# Searching among crystals that contain germanium for a chosen band gap

The task is to find, among 15 crystals that contain germanium, a crystal with a band gap of 2.174 eV, within 0.200 eV. We calculate the band gap for one candidate after another, with r2SCAN in GPAW. The crystal structures used here had been relaxed beforehand with PBE.

We already know the mean atomic mass of each crystal, and the table gives these values.

```
candidate	structure	mean atomic mass (u)
GePb3C2	P3m1	119.7
Mg2WGeO6	R3	40.1
Ni3PdGe4	Pm	71.6
Si3Ge	P3m1	39.2
GeSnO4	Pmn2_1	42.6
Zr3GeO8	C2/m	39.5
GePb3C2	C222_1	119.7
Li8TiGeO8	Amm2	16.9
MoGe2	I4/mmm	80.4
SiGe7	P3m1	67.1
Ge2SiN4	R3m	32.8
ZnGeN2	R3m	41.5
Si3GeC2	P3m1	30.2
SiGeN2O	Cc	28.9
Ca6SiGeO2	Imm2	37.3
```

For crystals that contain germanium, earlier results suggest a simple trend: the mean atomic mass and the band gap tend to move in opposite directions, so a higher mean atomic mass mostly means a smaller band gap. We let this trend guide the search.

For Zr3GeO8, the first crystal we calculate, the band gap is 2.633 eV. That lies above the target, so we look for a higher mean atomic mass. The choice is GeSnO4, whose mean atomic mass is 42.6 u, and the result is 1.293 eV. Since the value is too low, the next candidate should have a lower mean atomic mass. We take Mg2WGeO6, with 40.1 u, which gives 2.081 eV. This is close enough to the target, so we have found the crystal in question.